Finding the biaxial strain in the (11-20) plane that gives Hf3Mo3Sn2 (R32) a chosen density

Our task is to find the biaxial strain in the (11-20) plane at which Hf3Mo3Sn2 (R32) has a density of 11.610 g/cm³, within 0.030 g/cm³. Calculations with r2SCAN, run in VASP, will answer it. The choice is restricted to -2.4, -1.2, 0, +1.2 and +2.4 %, since these are the only settings at which a run can be made.

The search opens with a run at +2.4 %, which gives 11.498 g/cm³. So far the value is too low. Physics gives a clear hint here: stretching a crystal usually lowers its density. Following that hint, we move to 0 % and obtain 11.738 g/cm³. Drawing a straight line through the last two results, we expect the target at roughly +1.3 %. We run at +1.2 %, the closest available setting, and obtain 11.616 g/cm³. This is within the tolerance, and the search ends here after three runs.